**Determination of the pressure at which Cd3Te2Se (I-4m2) attains a specified lattice parameter a**

Calculations with MACE-MPA-0+D3(BJ) in MACE are carried out at several values of the pressure until the lattice parameter a of Cd3Te2Se (I-4m2) lies within 0.006 Å of 4.419 Å. Results can be obtained at 0, 1.5, 3 and 4.5 GPa and at no other setting.

The search begins at 0 GPa, which gives 4.535 Å. The value so far is too high. Since pressure usually shortens the lattice parameters, the next setting is 1.5 GPa, which gives 4.486 Å. Linear estimation from the last two runs suggests 3.6 GPa. Taking the nearest available setting, 3 GPa, one obtains 4.447 Å. From the last two runs, a linear estimate puts the target at about 4.1 GPa. At 4.5 GPa, the nearest setting to this, the result is 4.415 Å. The result meets the target within the tolerance, and the search stops here, after four runs.